Which of 16 crystals of space group P6/mmm that contain oxygen has a density of 10.95 g/cm³, to within 0.30 g/cm³? We calculate the density one candidate at a time with PBE in VASP 6.6.1.

The mean atomic mass is already known for every candidate and is listed below.

```
candidate  mean atomic mass (u)
Mg2Te3O                      75
BaHf3O2                     117
Na4TiO3                      23
Al3BiO                       61
S3N2O                        23
Be2CdO3                      30
HgO                         108
Cd3O2                        74
Cd3TeO2                      83
Na2Pd2O3                     44
Hg2O                        139
Mg2Zn3O                      43
ScSi4O                       29
BaCoO2                       57
ScSi2O3                      25
Li2TaO2                      45
```

Earlier work on crystals of space group P6/mmm that contain oxygen shows that their densities mostly grow with their mean atomic masses, so the mean atomic mass of a candidate is a fair guide to its density.

For HgO, the first candidate, the density is 8.55 g/cm³.

That falls short. A crystal with a higher mean atomic mass is next, namely Hg2O at 139 u, giving 11.70 g/cm³.

We need a lower value, so we choose BaHf3O2 with its lower mean atomic mass of 117 u. It gives 10.94 g/cm³.

This crystal is the one we were looking for.